Selection among crystals that contain germanium by minimum direct gap

Among 12 crystals that contain germanium we look for a crystal whose minimum direct gap is 2.0 eV to within 0.1 eV. Each candidate is calculated separately with vdW-DF-cx, using SIESTA 5.4.2. Structural relaxation preceded the calculations and was done with PBEsol. The following table gives the known mean atomic mass of every candidate.

| candidate | mean atomic mass (u) |
|---|---|
| TiGe2SnO6 (P4/mmm) | 40.78 |
| MgGeN2 (Pna2_1) | 31.24 |
| ZrGeO4 (I4_1/a) | 37.98 |
| Zn2SiGeN4 (P2_1) | 35.94 |
| GeO2 (rutile) | 34.88 |
| HfGeO4 (Cmmm) | 52.52 |
| Ge3Sn3N8 (R3) | 49.01 |
| CsNaGeCl6 (F-43m) | 49.03 |
| Ru2SiGe (P2_1) | 75.71 |
| Li4GeO4 (Cmcm) | 18.27 |
| Ge3N4 (I-43d) | 39.13 |
| TiGeO4 (Cmmm) | 30.75 |

For crystals that contain germanium, earlier results suggest that a higher mean atomic mass usually comes with a smaller minimum direct gap, so the choice follows that trend.

The first candidate is Li4GeO4. Its minimum direct gap comes out as 4.3 eV. This is too high, so a crystal with a higher mean atomic mass is taken next: TiGe2SnO6, with 40.78 u. It gives 1.9 eV. With a result this close to 2.0 eV, this crystal is the one looked for, and the search is complete.